**Pressure as a control parameter for the maximum zone-centre phonon frequency without LO shift of BN (zinc blende)**

For BN (zinc blende), the pressure is sought at which the maximum zone-centre phonon frequency without LO shift comes to 1051.2 cm⁻¹, with a tolerance of 3.0 cm⁻¹. The runs are PET-OMAD-S calculations performed in UPET 0.3.1. Runs can be performed at 0, 5, 10 and 20 GPa and at no other settings.

At 0 GPa, the first calculation yields 1025.4 cm⁻¹. The search began at an extreme of the available settings. The value obtained there was too low, which leaves only settings on one side. Of these, 5 GPa is taken next and gives 1043.0 cm⁻¹. The last step was in the correct direction but too small. A further step to 20 GPa yields 1093.0 cm⁻¹. The target is enclosed by the runs at 5 GPa and 20 GPa. A run at 10 GPa, which lies between them, gives 1060.0 cm⁻¹. Between 5 GPa and 10 GPa, two neighbouring settings, the result passes through the target value of 1051.2 cm⁻¹, yet neither setting gives a result within the tolerance. 5 GPa is the closer of the two, with 1043.0 cm⁻¹. By linear interpolation, the target would be reached at about 7.4 GPa.